# In-plane Young's modulus of BN (single layer) as a function of share of B replaced by Al

For BN (single layer), we look for the share of B replaced by Al that brings the in-plane Young's modulus to 117 N/m, to within 5 N/m, using PET-OMAD-S calculations in UPET 0.3.1. For this, the options are 0, 25, 50, 75 and 100 %, with nothing outside that list.

Run one is at 25 % and comes out at 181 N/m.

That is above the target, and a single run does not show which way to move, so a second run is made at 75 %. It gives 131 N/m.

The last two runs, joined by a straight line, suggest about 89 %. At 100 %, the nearest setting on offer, the result is 105 N/m.

The target of 117 N/m lies between what 75 % and 100 % give, and those two are neighbours, so no setting remains to try. Neither result is within tolerance. The best available is 100 % with 105 N/m, and linear interpolation suggests about 88 %.